### Tuning the density of states near the Fermi level of ThCr2Ge2 (I4/mmm) through the pressure

To find the pressure at which ThCr2Ge2 (I4/mmm) attains a density of states near the Fermi level of 0.702 states/eV per atom, within 0.007 states/eV per atom, we performed a series of PBEsol calculations with VASP. Since runs are possible only at 0, 2.5, 5 and 7.5 GPa, the answer is restricted to these values.

The search started from 0 GPa, which gives a value of 0.686 states/eV per atom.

The opening run used an extreme setting and fell short of the target. This left settings on only one side to test, so 5 GPa was tried next and yielded 0.752 states/eV per atom.

As the target is bracketed by 0 GPa and 5 GPa, we next calculated at 2.5 GPa, which lies between them, and found 0.719 states/eV per atom.

The search ended without a suitable setting. The results for the neighbouring settings 0 GPa and 2.5 GPa bracket the target of 0.702 states/eV per atom, but neither lies within the tolerance. The closer of the two is 0 GPa, at 0.686 states/eV per atom, and linear interpolation between them places the target at about 1.2 GPa.